**Finding the biaxial strain in the (111) plane at which CrAlCo2 (Heusler) reaches a given mean nearest-neighbour distance**

At which biaxial strain in the (111) plane does the mean nearest-neighbour distance of CrAlCo2 (Heusler) come to 2.4339 Å, to within 0.0010 Å? We answer this question with PBEsol calculations in VASP 6.6.1. The admissible settings for a run are 0, +0.5, +1 and +1.5 %. No other values can be treated.

A first calculation at +1 % gives a value of 2.4261 Å. Because the value is too low and its dependence on the setting is not yet known, a second run follows at 0 %. It gives 2.4406 Å.

Drawing a straight line through the two most recent points, we expect the target at roughly +0.46 %. The closest setting we can use is +0.5 %. It gives 2.4332 Å. The result therefore meets the target within the tolerance. In total, three runs were needed.